**Finding a crystal with a chosen effective electron mass among crystals that contain potassium**

Which of 14 crystals that contain potassium has an effective electron mass of 1.153 mₑ, within 0.040 mₑ? The effective electron mass is calculated with SCAN in VASP 6.6.1, one candidate at a time. The structures were not relaxed with the same method: that step was done earlier with r2SCAN. The table below lists the minimum direct gap for each candidate, taken from earlier calculations.

| candidate | minimum direct gap (eV) |
|---|---|
| KBe2BCl2O3 (R32) | 6.34 |
| KBe2BH2O3 (R32) | 5.56 |
| K2TaSbO6 (P4/mmm) | 1.95 |
| KHf2BiO6 (Amm2) | 4.25 |
| K4CdAsP (R3m) | 1.12 |
| K3NaSe2O8 (P-3m1) | 4.51 |
| KLaHf2O6 (Amm2) | 4.27 |
| K2SnAs2 (Ibam) | 1.38 |
| K2TeOF4 (Cmcm) | 5.38 |
| KSbS2 (C2/c) | 1.83 |
| K4BeAsP (R3m) | 1.40 |
| KYHf2O6 (Amm2) | 4.94 |
| K2SeBr6 (Fm-3m) | 2.25 |
| K2SnF6 (Fm-3m) | 6.36 |

For crystals that contain potassium, earlier results suggest that the effective electron mass tends to be larger when the minimum direct gap is larger. We let this guide the search.

For the first candidate, K4CdAsP, we obtain an effective electron mass of 0.269 mₑ. We are below the target, so we move to K2TeOF4, with a larger minimum direct gap of 5.38 eV. Its result is 1.591 mₑ. The linear estimate from the last two results is a minimum direct gap of about 3.97 eV. We take KHf2BiO6, whose minimum direct gap of 4.25 eV is nearest, and obtain 1.131 mₑ. We have found the crystal we were looking for, which ends the search.